At which pressure does Ir (fcc) reach a volume per atom of 14.61 Å³, within 0.01 Å³? This is answered with RPBE calculations in Quantum ESPRESSO 7.5. Only the settings 0, 1.5, 3 and 4.5 GPa are available for calculation.

At 0 GPa, the first run yields 14.67 Å³. The search has so far given a value that is too high. We used the fact that pressure lowers the volume per atom to choose the next setting. That setting is 3 GPa. The result is 14.54 Å³. From a straight line through the last two results, the target lies at about 1.4 GPa. The next run is at 1.5 GPa and gives 14.61 Å³. This result matches the target of 14.61 Å³ within the tolerance. The search ends here, after three runs.